### The shear modulus of crystals that contain oxygen and how to select by it

In this exercise we search among 10 crystals that contain oxygen for one whose shear modulus is 41.7 GPa within 2.0 GPa. Each candidate is calculated in turn with MACE-MPA-0+D3(BJ) in MACE.

The table below lists, for each candidate, the volume per atom obtained in earlier calculations.

```
candidate      structure  volume per atom (Å³)
YScSiGeO7             P1                12.783
Al2TeO6             Cmmm                 9.895
Hf4Ti2SiGeO16      P-4m2                11.768
SiGeO4             F-43m                19.063
Ba2SnPbO6          Fm-3m                15.224
Ce3TiO8             C2/m                12.343
MgScGaO4            Imma                11.297
MgAl4CdO8          F-43m                10.084
La2TaNbO8             P2                13.810
LiTa2AgO6           Cmmm                11.960
```

Earlier results for crystals that contain oxygen show that volume per atom and shear modulus mostly move in opposite directions, so that a larger volume per atom tends to go with a smaller value of shear modulus. We use this to guide the choice among the candidates.

First we calculate La2TaNbO8 and obtain a shear modulus of 57.8 GPa.

This is too high, so we turn to a crystal with a larger volume per atom: Ba2SnPbO6, whose volume per atom is 15.224 Å³. It gives 70.9 GPa.

With Ba2SnPbO6 the value moved the wrong way, which shows that the volume per atom is not the only thing that matters. We carry on. Since the result is too high, we choose SiGeO4, whose volume per atom of 19.063 Å³ is larger. The calculation gives 42.0 GPa.

We have therefore found the crystal we were looking for, after three runs in total.